Crystals of space group I4/mmm that contain indium: picking a crystal with the desired bulk modulus

The question is which of these 9 crystals of space group I4/mmm that contain indium has a bulk modulus of 71.41 GPa, within 6.00 GPa. The bulk modulus is calculated with PET-OMAD-S in UPET, one candidate at a time.

Earlier calculations give the volume per atom for every candidate, listed below.

```
candidate    volume per atom (Å³)
YAlIn2N4                     12.1
Sc4InN5                      11.4
In2CuSn2                     22.7
V2In                         15.6
Sc3InN4                      11.5
Sc2AlIn5                     21.1
Ba3In2Cl2O5                  18.6
In2AuSn2                     23.9
Nb8In                        18.0
```

In earlier results for crystals of space group I4/mmm that contain indium, the volume per atom and the bulk modulus mostly move in opposite directions. A larger volume per atom therefore points to a lower bulk modulus, and that guides the choice. For Nb8In, the first candidate, the result is 142.37 GPa. The result is above the target, so I moved to a crystal with a larger volume per atom, namely In2AuSn2 at 23.9 Å³. It gives 54.43 GPa. A straight line through the last two results puts the target at a volume per atom of about 22.8 Å³. Of the remaining candidates, In2CuSn2 comes closest with 22.7 Å³, and it gives 51.75 GPa. This run on In2CuSn2 did not follow the expected trend, so the volume per atom is not the only thing that counts. The search continues. Since the value falls short, a candidate with a smaller volume per atom comes next. That is Sc2AlIn5 (21.1 Å³), which gives 72.59 GPa. This is close enough to 71.41 GPa, and the search ends here after four runs.